Target: a bulk modulus of 59.43 GPa, within 3.00 GPa. Candidates: 10 crystals that contain zinc. Each is calculated in turn with LDA in CP2K. The table below gives the mean nearest-neighbour distance of every candidate. These values come from earlier calculations.

```
candidate	mean nearest-neighbour distance (Å)
ZnCd2Te3 (P3m1)	2.7008
ZnSe (zinc blende)	2.4201
Ca3ZnO4 (Pm-3m)	2.3099
ZnCdTeSe (Pmm2)	2.5419
ZnSnTeSe (Pm)	2.5400
Zn2GaAgS4 (I-42m)	2.3032
ZnCd2Se3 (P3m1)	2.5163
ZnCo3C (Pm-3m)	1.9802
ZnSnAsP (P3m1)	2.4253
ZnCd2S3 (P3m1)	2.4033
```

For crystals that contain zinc, earlier results indicate that the bulk modulus is mostly lower where the mean nearest-neighbour distance is larger. The search uses this to decide which candidate to try.

Run 1 is ZnCo3C. Its bulk modulus comes out as 264.18 GPa.

Too high. Next is a crystal with a larger mean nearest-neighbour distance, ZnSnTeSe at 2.5400 Å. Result: 21.00 GPa.

The last two results, joined by a straight line, point to a mean nearest-neighbour distance of about 2.4515 Å. ZnSnAsP, at 2.4253 Å, is the closest left. It gives 66.48 GPa.

The result is above the target. ZnCd2Se3 has a larger mean nearest-neighbour distance (2.5163 Å) and is tried next. It gives 59.66 GPa.

This crystal meets the target. Done.